The target is a lattice parameter c of 9.934 Å ± 0.003 Å for Ti2Rh (I4/mmm). The required share of Ti replaced by Nb is found from HSE06 runs in the unnamed code. Calculations are available only at 0, 2.78, 5.56 and 10 %.

The run at 0 % returns 9.867 Å. The opening run at an extreme setting came out too low, which leaves settings on one side only. At 2.78 %, the value is 9.885 Å.

A straight line through the last two runs reaches the target at about 10.3 %. The nearest available setting, 10 %, gives 9.933 Å. This meets the target of 9.934 Å within tolerance, ending the search after three runs.